### Selection of crystals that contain potassium by band gap

The search seeks, among 10 crystals that contain potassium, one with a band gap of 4.522 eV to within 0.200 eV, calculating each candidate in turn with WC in GPAW. Structures had previously been relaxed with PBE.

The table lists the known mean atomic mass of every candidate.

| candidate | structure | mean atomic mass (u) |
|---|---|---|
| KLiNb2O6 | R3 | 32.78 |
| K2NaScF6 | P4/mmm | 26.01 |
| KLiBr2 | P4/mmm | 51.46 |
| K2Au8Ge3Sn | Fmm2 | 142.18 |
| KAu4Sn2 | I4/mcm | 152.06 |
| K2PdC2 | P-3m1 | 41.73 |
| KLaTi2O6 | Amm2 | 36.97 |
| CsKSnCl6 | F-43m | 55.94 |
| KGaF4 | I4/mcm | 30.80 |
| K2GaAuI6 | P4/mmm | 110.63 |

Earlier results for crystals that contain potassium show that those with a higher mean atomic mass mostly have a smaller band gap, which guides the choice of candidates.

The first calculation, of CsKSnCl6, yields 2.496 eV. To raise the result, K2NaScF6, with a lower mean atomic mass of 26.01 u, is calculated next: 4.927 eV. A straight line through the last two results puts the target at a mean atomic mass of about 31.00 u. Of those left, KGaF4 comes nearest (30.80 u) and gives 4.622 eV. This meets the target of 4.522 eV within the tolerance, so the crystal is the one looked for.